## Biaxial strain in its plane and the mean nearest-neighbour distance of B2SbN (single layer)

Calculations with PBEsol in VASP 6.6.1 were run to find the biaxial strain in its plane that brings the mean nearest-neighbour distance of B2SbN (single layer) to 1.6627 Å, within 0.0006 Å. At present, runs can be set up at 0, +0.75, +1.5 and +2.25 % only.

The search begins at 0 %, which gives 1.6506 Å. It is known that stretching a crystal usually moves its atoms apart. As the current value is too low, the next setting is +0.75 %, and it gives 1.6548 Å.

The last two runs, joined by a straight line, point to about +2.16 %. Taking the nearest setting, +2.25 %, gives 1.6624 Å. Since the result falls within the tolerance of the target, the search ends.